# Crystals of space group C2/m with a prescribed minimum direct gap

Problem: which of 12 crystals of space group C2/m has a minimum direct gap of 0.501 eV, within 0.100 eV? The minimum direct gap is calculated with PBE in GPAW, one candidate at a time. The geometries come from an earlier relaxation with PBEsol.

For each candidate, the mean atomic mass is already available:

| candidate | mean atomic mass (u) |
|---|---|
| In2O3 | 55.5 |
| Mg3Zn2Se5 | 59.9 |
| HfCdO3 | 67.8 |
| In4GeO8 | 50.8 |
| K4AlAgSn2 | 66.1 |
| Rb2GeSe3 | 80.1 |
| TaAlO4 | 45.3 |
| Ge2OF5 | 32.0 |
| LaTaPb2O6 | 83.0 |
| Ga4GeO8 | 36.9 |
| Sr2PtSO6 | 49.8 |
| Sb3Se4Br | 95.1 |

For crystals of space group C2/m, earlier results indicate that the minimum direct gap is mostly smaller where the mean atomic mass is higher. The choice of candidates follows this trend. In2O3 is calculated first and gives 1.021 eV. To lower the result, K4AlAgSn2 is taken next, with a higher mean atomic mass of 66.1 u. It gives 0.539 eV. This is the crystal that was looked for. The search took two runs.